Runs with PET-OMAD-S in UPET search for the strain along [010] under uniaxial stress that brings the uniaxial stress of CdSiGeSnO7 (P1) to 1.454 GPa, within 0.300 GPa. At -2.4, -1.2, +1.2 and +2.4 % a run is possible, and at no other setting.

Starting at -1.2 % yields -1.397 GPa. The value so far is too low. Since more stretching needs more tensile stress, the next setting is +1.2 %. It gives 1.501 GPa. Close enough to 1.454 GPa. The search stops after two runs.